## Tuning the net spin moment per atom of CrClO (single layer) by share of Cr replaced by V

At what share of Cr replaced by V does the net spin moment per atom of CrClO (single layer) reach 0.659 μB, within 0.020 μB? To be settled by PBE calculations in the unnamed plane-wave code. Only 0, 25, 50, 75 and 100 % can be run, and nothing else is available.

Run 1, at 25 %, gives 0.917 μB. That is above the target. With only one point the direction is unclear, so a second run at 0 %, giving 1.000 μB. Since the last step went away from the target, the next run is at 75 %, on the other side. It gives 0.750 μB. Moving on in the same direction to 100 %, since the last step fell short, gives 0.667 μB. This is close enough to 0.659 μB, so the search ends here, after four runs.